This search looks for the share of O replaced by S that gives Zr2HfTiO8 (C222) a mean nearest-neighbour distance of 2.1518 Å, with a tolerance of 0.0200 Å. All runs use rMS-RPBEl in VASP. The available settings are limited to 0, 25, 50, 75 and 100 %.

The search starts at 50 %, which gives 2.1147 Å. The value is below the target. To find the direction, a second run is made at 100 %, giving 2.4815 Å.

The results at 50 % and 100 % bracket the target. At 75 %, between them, the value is 2.2136 Å. Between the adjacent settings 50 % and 75 %, the result passes the target of 2.1518 Å. Both values miss the tolerance. The best available is 50 %, giving 2.1147 Å. Interpolating linearly, the target would be reached at about 59 %.